The task was to find, among 9 crystals of space group P3m1, one whose volume per atom was 12.293 Å³ within 0.500 Å³. Candidates were calculated one at a time with revPBE in GPAW. The mean atomic mass was already known for each candidate and is listed below.

| candidate | mean atomic mass (u) |
|---|---|
| Hg2TeSe | 152 |
| HfSiC2 | 58 |
| Al2GaInN4 | 37 |
| Y2MgAg2Sn | 89 |
| TiNbC | 51 |
| TaGaC2 | 69 |
| Ga3AlN4 | 37 |
| HfMoC | 95 |
| InAlN2 | 42 |

The choice was guided by earlier results for crystals of space group P3m1: a higher mean atomic mass mostly went with a larger volume per atom. First, InAlN2 was calculated and gave 13.450 Å³. Too high: the next choice was Al2GaInN4, whose mean atomic mass was lower at 37 u. The result was 12.501 Å³. This was the crystal being looked for, and the search ended there.